# Crystals of four elements: matching a target mean nearest-neighbour distance

Target: a mean nearest-neighbour distance of 2.442 Å, within 0.040 Å. The candidates are 15 crystals of four elements. Their mean nearest-neighbour distance is calculated one by one with PBEsol in VASP 6.6.1.

Known values of the mean atomic mass for the candidates are these.

| candidate | structure | mean atomic mass (u) |
|---|---|---|
| In2B2SbP3 | Fmm2 | 58.24 |
| Y2Pt2BiSb | R3m | 149.79 |
| La2CoPdSi4 | Amm2 | 69.44 |
| La2YAlO6 | Amm2 | 48.97 |
| Ga5InSb3P3 | Pm | 76.80 |
| CoIrAsP | Pmm2 | 89.26 |
| AgAuRe2O8 | I-4 | 67.10 |
| AlCuSnO4 | Imma | 39.03 |
| GaB3SbAs3 | Pmm2 | 56.08 |
| Y2AlGaP4 | Cm | 49.80 |
| Mn2Al4CoCu | Pmmm | 42.54 |
| YAlAg2H8 | I-4 | 28.31 |
| MgCd2TeSe2 | Cmc2_1 | 89.11 |
| In4AgAu2Sn3 | Amm2 | 131.72 |
| Rb2TeI3Cl3 | R3m | 87.29 |

Earlier results for crystals of four elements show a trend. Those with a higher mean atomic mass mostly have a larger mean nearest-neighbour distance. This guides the choice. The rule applies only to crystals of four elements. The search starts with Y2Pt2BiSb. The result is 2.821 Å. The result is too high. Next comes In4AgAu2Sn3, with a lower mean atomic mass of 131.72 u. Its value is 3.034 Å. Against the rule of thumb, In4AgAu2Sn3 moved the value away from the target. The mean atomic mass does not settle everything. The search carries on. Since the result lies above the target, I choose a candidate with a lower mean atomic mass. It is Ga5InSb3P3 (76.80 u), and the result is 2.444 Å. The match is found. The search ends here, after three runs.